**Selection of a crystal with a required electron affinity from films that contain tellurium**

This entry records the search for a crystal, among 11 films that contain tellurium, with an electron affinity of 4.69 eV, within 0.04 eV. The electron affinity is calculated with PBE+D3(BJ) in VASP 6.6.1, one candidate at a time. Relaxation of the crystal structures had been carried out beforehand with PBEsol.

Earlier calculations provide the band gap for every candidate, as given in the following table.

<table>
<tr><th>candidate</th><th>crystal structure</th><th>film</th><th>band gap (eV)</th></tr>
<tr><td>ZnCd2Te3(11-20)</td><td>P3m1</td><td>6.7 Å</td><td>1.64</td></tr>
<tr><td>KNaLi2Te2(110)</td><td>Pmma</td><td>9.3 Å</td><td>2.06</td></tr>
<tr><td>Be2Cd3TeS4(100)</td><td>I-4m2</td><td>7.7 Å</td><td>0.71</td></tr>
<tr><td>ZnTe(10-10)</td><td>wurtzite</td><td>14.8 Å</td><td>1.62</td></tr>
<tr><td>Cd3Te2Se(100)</td><td>I-4m2</td><td>6.7 Å</td><td>1.38</td></tr>
<tr><td>ZnHg2Te2Se(100)</td><td>Imm2</td><td>4.4 Å</td><td>1.25</td></tr>
<tr><td>Cd5TeSeS3(11-20)</td><td>R3m</td><td>8.5 Å</td><td>1.47</td></tr>
<tr><td>GaCuTeS(11-20)</td><td>R3m</td><td>6.0 Å</td><td>0.30</td></tr>
<tr><td>CdTe(10-10)</td><td>P3_121</td><td>5.2 Å</td><td>0.67</td></tr>
<tr><td>ZnCdTe2(110)</td><td>I-42d</td><td>11.1 Å</td><td>1.56</td></tr>
<tr><td>InTe(010)</td><td>C2/m</td><td>6.7 Å</td><td>0.17</td></tr>
</table>

In earlier results for films that contain tellurium, those with a larger band gap have, for the most part, a smaller electron affinity. The selection of candidates takes this into account. ZnTe(10-10) is taken as the starting candidate, and its electron affinity is found to be 3.47 eV. With the value too low, CdTe(10-10) is chosen next for its smaller band gap of 0.67 eV. The calculation returns 4.66 eV. The result is within the tolerance, and the search ends with this crystal.